**Finding a crystal with a chosen mean nearest-neighbour distance among crystals of space group P2/m**

This search goes through 11 crystals of space group P2/m to find one with a mean nearest-neighbour distance of 1.2309 Å within 0.0700 Å. The calculations use PBE+D3(BJ) in VASP, one crystal at a time.

The following table lists the candidates together with their known mean atomic mass.

| candidate | mean atomic mass (u) |
|---|---|
| ZrTaTe2S2 | 99 |
| HfPtSe4 | 115 |
| ZrSnTe4 | 120 |
| HfSn3Te8 | 130 |
| ZrPtAs2Cl2 | 85 |
| HfTaSn2S8 | 71 |
| AgBiH4O4 | 38 |
| VGaTe4 | 105 |
| GeSn3Te8 | 121 |
| AgSbH4O4 | 30 |
| TaNb3S8 | 60 |

Among crystals of space group P2/m, a higher mean atomic mass has mostly gone together with a larger mean nearest-neighbour distance in earlier results. The search uses this as a guide. For HfTaSn2S8, the first crystal calculated, the result is 2.5108 Å. That is above the target, so we choose AgSbH4O4, whose mean atomic mass of 30 u is lower. It gives 1.2593 Å. This crystal therefore meets the requirement, which completes the search.